## Targeting a given band gap within crystals of space group Pm that contain sulfur

The search covers 11 crystals of space group Pm that contain sulfur, looking for a band gap of 0.921 eV with a tolerance of 0.040 eV. Each candidate is calculated separately with PBE+D3(BJ) in GPAW.

The table below lists the volume per atom of every candidate, taken from earlier calculations.

| candidate | volume per atom (Å³) |
|---|---|
| Al3GaIn4Se4S4 | 25.229 |
| SnSeS | 23.971 |
| Al2Ga2In4Se5S3 | 25.730 |
| Mo4TeSe2S5 | 18.639 |
| NbMo3Te3Se2S3 | 20.671 |
| W4Se5S3 | 18.868 |
| Al7GaTe3Se3S2 | 25.829 |
| TiSnSe2S2 | 22.189 |
| ReMoS4 | 16.969 |
| Sb4Se3SI4 | 30.230 |
| Ta2ReMoTe4S4 | 20.968 |

For crystals of space group Pm that contain sulfur, earlier results link a larger volume per atom with a larger band gap in most cases, which indicates where to look next. The first candidate is W4Se5S3, with a band gap of 0.811 eV. A value that is too low calls for a larger volume per atom, so Ta2ReMoTe4S4, whose volume per atom is 20.968 Å³, is calculated next, giving 0.000 eV. The step to Ta2ReMoTe4S4 led away from the target, against the rule of thumb, so the volume per atom cannot be the whole story. The search carries on. With the result below the target, the search moves to a larger volume per atom and takes Sb4Se3SI4 (30.230 Å³), which gives 1.298 eV. The next candidate, Al7GaTe3Se3S2, has a smaller volume per atom of 25.829 Å³, chosen because the last result was too high. Its result is 0.929 eV. This crystal meets the target of 0.921 eV, so the search ends after four runs.